### Crystals of space group I4/mmm screened by volume per atom

Among 11 crystals of space group I4/mmm, one with a volume per atom of 16.837 Å³, within 0.700 Å³, was sought. Each candidate was calculated in turn with HSE06 in VASP. Known values of mean atomic mass for the candidates are listed below.

\begin{tabular}{lr}
\hline
candidate & mean atomic mass (u) \\
\hline
BaO2 & 56.44 \\
Cs2Rb2Br2O & 87.51 \\
Sr2SiO4 & 38.19 \\
MgGe2SeS2 & 52.11 \\
TiSi2 & 34.68 \\
HfPb2Se4 & 129.82 \\
Sr2SnO4 & 51.14 \\
AlO & 21.49 \\
Ca2HfO4 & 46.09 \\
Ca2SiO4 & 24.61 \\
Bi2TeO2 & 115.51 \\
\hline
\end{tabular}

In earlier results for crystals of space group I4/mmm, those with a higher mean atomic mass mostly also had a larger volume per atom, and this trend guided the search.

1. The first candidate was Ca2HfO4, with a volume per atom of 14.064 Å³.
2. To raise the value, a higher mean atomic mass was needed. BaO2, with a mean atomic mass of 56.44 u, came next and gave 16.542 Å³.

This was the crystal that had been looked for, and the search ended after two runs.